Finding the pressure at which Al2CoCu (P4/mmm) reaches a target lattice parameter a

We seek the pressure at which the lattice parameter a of Al2CoCu (P4/mmm) reaches 2.801 Å within 0.002 Å, using calculations with PBEsol in GPAW. The accessible settings are limited to 0, 2.5, 5, 7.5 and 10 GPa.

The calculation at 0 GPa comes first and gives 2.844 Å. As pressure usually shortens the lattice parameters and the result so far is too high, the search moves to 5 GPa, giving 2.821 Å. A linear estimate from the last two runs puts the target at about 9.3 GPa. The nearest setting available is 10 GPa, which gives 2.801 Å. The target of 2.801 Å is thus met within tolerance, after three runs.